Calculations with HSE06 in the unnamed code are used to find the biaxial strain in the (110) plane that brings the strain normal to the plane of V3Co (Pm-3n) to 1.7 % within 0.2 %. Only the following settings can be evaluated: -2, -1, +1 and +2 %.

The search begins at +2 %, which gives -1.6 %. With the result too low, the next setting is chosen on the side indicated by physics: a crystal that is stretched in a plane usually gets thinner across it. The run at +1 % returns -0.8 %. From a straight line through the previous two points, the target should be reached at roughly -2.1 %. The next run, at -2 %, gives 1.6 %. The result is close enough to the target, and the search stops after three runs.